The question in this part is which of 14 chlorine-doped crystals has a substitution energy of −0.46 eV, within 0.10 eV, where the substitution energy is calculated for one candidate at a time with PET-OMAD-S in UPET.

Earlier calculations provide the distance to the site's neighbours of all the candidates, and these values are collected in the following table.

\begin{tabular}{lrrr}
\hline
candidate & crystal structure & defect & mean distance to neighbours (Å) \\
\hline
Cd4Te3S & Pmm2 & Cl-doped, cell of 32 atoms & 2.91 \\
LaRu3B2 & P6/mmm & Cl-doped, cell of 36 atoms & 2.28 \\
In2PTe & R-3m & Cl-doped, cell of 28 atoms & 3.02 \\
Ge4Te2SeS & Pm & Cl-doped, cell of 32 atoms & 3.02 \\
LaMo6S8 & R-3 & Cl-doped, cell of 30 atoms & 2.55 \\
Cu2S & I4\_1/amd & Cl-doped, +0.75\% biaxial strain in the (001) plane, cell of 24 atoms & 2.36 \\
TiTeS & – & Cl-doped, sheet, cell of 36 atoms & 2.58 \\
Zn2SeS & P-4m2 & Cl-doped, cell of 32 atoms & 2.58 \\
Zr3TiN4 & P4/mmm & Cl-doped, cell of 32 atoms & 2.46 \\
PbS & rock salt & Cl-doped, cell of 32 atoms & 3.08 \\
Pb2SeS & P4/mmm & Cl-doped, +0.75\% biaxial strain in the (001) plane, cell of 32 atoms & 3.10 \\
Cd2SeS & P4/mmm & Cl-doped, cell of 32 atoms & 2.90 \\
In2Se3 & P6\_1 & Cl-doped, cell of 30 atoms & 2.81 \\
ZrHfAl4C5 & R3m & Cl-doped, cell of 33 atoms & 2.68 \\
\hline
\end{tabular}

Since earlier results for chlorine-doped crystals show that a larger distance to the site's neighbours generally comes with a lower substitution energy, this was used as a guide in the search.

1. The first candidate is Cl-doped Zr3TiN4, whose substitution energy comes out as 4.01 eV.
2. This is too high, so the next candidate should have a larger distance to the site's neighbours: Cl-doped Pb2SeS, with a distance to the site's neighbours of 3.10 Å, which gives −0.42 eV.

As this falls within the allowed deviation from −0.46 eV, this crystal is the one that was sought, and the search stopped here.